Locating a required volume per atom among crystals of three elements

Task: search 9 crystals of three elements for a volume per atom of 18.59 Å³ within 0.30 Å³, running MACE-MPA-0 in MACE for one candidate at a time. Each candidate's mean atomic mass is available from the start:

| candidate | structure | mean atomic mass (u) |
|---|---|---|
| SnCO4 | I-4 | 32 |
| ZrHfSe4 | P-4m2 | 98 |
| Mg5ZnO6 | P31m | 24 |
| Sc2Si2O7 | C2/m | 23 |
| MgZn2O3 | I4/mmm | 34 |
| VGe3S8 | Immm | 44 |
| HfCoSi | half-Heusler | 89 |
| Zn3Cd2O5 | R3m | 50 |
| CeSO | half-Heusler | 63 |

Guide: in earlier results for crystals of three elements, the volume per atom is mostly larger where the mean atomic mass is higher.

The search begins with SnCO4, giving 13.44 Å³.

The result is below the target, so we move to a higher mean atomic mass and take CeSO, at 63 u. Result: 18.79 Å³.

This is the crystal sought, found after two runs.